## The band gap of Ta3Al3N8 (Pm) as a function of the biaxial strain in the (001) plane

The target is a band gap of 3.183 eV for Ta3Al3N8 (Pm), with a tolerance of 0.010 eV. The setting to be varied is the biaxial strain in the (001) plane. All runs use HSE06@PBE in GPAW. The structures used here come from an earlier relaxation with PBEsol. Calculations are available only at the following settings: -1.5, -0.75, 0, +0.75 and +1.5 %.

A first calculation at 0 % yields 3.244 eV. The result lies too high. A single run cannot tell us the direction. A second run at +1.5 % gives 3.345 eV. Drawing a straight line through the last two points, we expect the target near -0.91 %. The run at -0.75 %, the nearest setting, gives 3.187 eV. The target of 3.183 eV is thus met. The search required three runs.